Which biaxial strain in the (0001) plane brings the volume per atom of LaPrCl6 (P-6) to 25.693 Å³, within 0.040 Å³, was established by successive PBEsol calculations with VASP 6.6.1. Calculations are available only at 0, +0.8, +1.6 and +2.4 %, so the search is confined to these settings.

The first calculation, at 0 %, gives 25.233 Å³. Because stretching a crystal usually gives it more volume, a result that is too low points to the side of the range where +0.8 % lies, and the run at that setting gave 25.464 Å³. Drawing a straight line through the last two points suggests a setting of about +1.59 %. The calculation at +1.6 %, the nearest possible value, gives 25.698 Å³. This is close enough to the target of 25.693 Å³, and the search ended after three runs.